### Selecting crystals that contain palladium by mean nearest-neighbour distance

Which of 12 crystals that contain palladium has a mean nearest-neighbour distance of 2.78 Å, within 0.01 Å? The mean nearest-neighbour distance is calculated with EAM in LAMMPS, one candidate at a time.

Each candidate with its known mean atomic mass:

| candidate | structure | mean atomic mass (u) |
|---|---|---|
| CoNi2Pd | P2/m | 70.7 |
| Ni2PdPt | R-3m | 104.7 |
| Fe2Ni2Pd3Pt | Pmm2 | 92.9 |
| AuPdPt2 | Pmm2 | 173.4 |
| Fe2Co6Ni6PdPt | I4mm | 69.9 |
| Co5Ni4Pd | P3m1 | 63.6 |
| Co2NiPd | P2_1/m | 70.7 |
| CoNi2Pd | P-6m2 | 70.7 |
| CuAgPd2 | C2/m | 96.1 |
| AgPd3 | Cu3Au type | 106.8 |
| Ni2Pd | P-3m1 | 74.6 |
| Fe3Co2Pd5 | C2/m | 81.8 |

The candidates are crystals that contain palladium. Earlier results for crystals that contain palladium indicate that a higher mean atomic mass mostly comes with a larger mean nearest-neighbour distance, and this guides which candidate is tried. First candidate: CoNi2Pd (P2/m), giving 2.58 Å. Below target, so a higher mean atomic mass is needed. AgPd3, at 106.8 u, gives 2.78 Å. The value lies within the tolerance, so this crystal is the answer to the search.